The task is to pick from 12 crystals of space group P3m1 the one whose effective hole mass comes within 0.05 mₑ of 0.53 mₑ. Calculations with PBE in GPAW are run for one candidate at a time.

The band gap of every candidate is already known from earlier calculations, and the values are collected in the following table.

```
candidate     band gap (eV)
Ba2Zr2TiPbO9            2.6
BeCd2Te2Se              0.6
Zn4SiGeO8               1.8
MgCd5Se3S3              0.8
Zn2CdSe3                0.7
MgZn2CdS4               1.6
MgZn2CdTe4              0.8
MgNiO2                  0.7
Zn2Cd3HgTe6             0.3
HfSi2C3                 0.9
Ge3TeSeS                0.4
Mg3Cd3SeS5              1.6
```

Earlier results give a useful hint here. For crystals of space group P3m1, a larger band gap mostly goes together with a larger effective hole mass, so we can use the band gap of each candidate to guide the choice.

1. We start with Ba2Zr2TiPbO9, for which the calculation gives 1.47 mₑ.
2. This is too high, so we turn to a crystal with a smaller band gap: Mg3Cd3SeS5, whose band gap is 1.6 eV. It gives 0.55 mₑ.

We have therefore found the crystal we were looking for, after two runs in total.